Which of these 10 films with (11-20) faces has a density of states near the Fermi level of 0.77 states/eV per atom, give or take 0.02 states/eV per atom? One candidate at a time, PBEsol calculations in Quantum ESPRESSO 7.5 answer that.

Here is the mean nearest-neighbour distance for each candidate, taken from earlier calculations:

```json
[
  {"candidate": "Si6SnC(11-20)", "crystal structure": "R3m", "film": "11.2 Å", "mean nearest-neighbour distance (Å)": 2.13},
  {"candidate": "Hf4Al2CN(11-20)", "crystal structure": "P-3m1", "film": "6.4 Å", "mean nearest-neighbour distance (Å)": 2.27},
  {"candidate": "Nb2CoCuSn2(11-20)", "crystal structure": "P3m1", "film": "4.3 Å", "mean nearest-neighbour distance (Å)": 2.58},
  {"candidate": "Nb4C3(11-20)", "crystal structure": "R3m", "film": "7.8 Å", "mean nearest-neighbour distance (Å)": 2.10},
  {"candidate": "Al2Ni(11-20)", "crystal structure": "CdI2 type", "film": "4.2 Å", "mean nearest-neighbour distance (Å)": 2.43},
  {"candidate": "Ba2N(11-20)", "crystal structure": "R-3m", "film": "9.8 Å", "mean nearest-neighbour distance (Å)": 2.52},
  {"candidate": "TiTaSi2(11-20)", "crystal structure": "–", "film": "7 Å, Si at the surface", "mean nearest-neighbour distance (Å)": 2.49},
  {"candidate": "TaN(11-20)", "crystal structure": "WC type", "film": "8.8 Å", "mean nearest-neighbour distance (Å)": 2.14},
  {"candidate": "Al2NiCuPt(11-20)", "crystal structure": "P3m1", "film": "4.1 Å", "mean nearest-neighbour distance (Å)": 2.41},
  {"candidate": "ZrB2(11-20)", "crystal structure": "P6/mmm", "film": "4.7 Å", "mean nearest-neighbour distance (Å)": 2.00}
]
```

To pick the next candidate, it helps that earlier results for films with (11-20) faces show the density of states near the Fermi level mostly rising with the mean nearest-neighbour distance: a larger mean nearest-neighbour distance tends to mean a higher density of states near the Fermi level.

I began with Al2Ni(11-20) and got a density of states near the Fermi level of 0.58 states/eV per atom. With the last result too low, Nb2CoCuSn2(11-20) follows (mean nearest-neighbour distance 2.58 Å, which is larger), and it gives 0.98 states/eV per atom. Drawing a straight line through the last two points, the target sits near a mean nearest-neighbour distance of 2.50 Å. The closest remaining candidate is TiTaSi2(11-20) at 2.49 Å, which gives 0.77 states/eV per atom. This crystal matches 0.77 states/eV per atom within tolerance, which ends the search.